Dependence of the band gap of Ga2InP3 (P3m1) on biaxial strain in the (0001) plane

At which biaxial strain in the (0001) plane does the band gap of Ga2InP3 (P3m1) come to 1.80 eV, within a tolerance of 0.01 eV? This is established through calculations with GLLB-SC using GPAW. Prior to these calculations, the structures were relaxed with PBEsol. Results can be obtained at 0, +0.5, +1 and +1.5 %, and at no other settings.

The first run, at 0 %, gives 1.88 eV. A result above the target at the outermost setting leaves only one direction open for the search. The calculation proceeds to +1 %, which gives 1.80 eV. With this result the target of 1.80 eV is met within the tolerance, and the search is complete.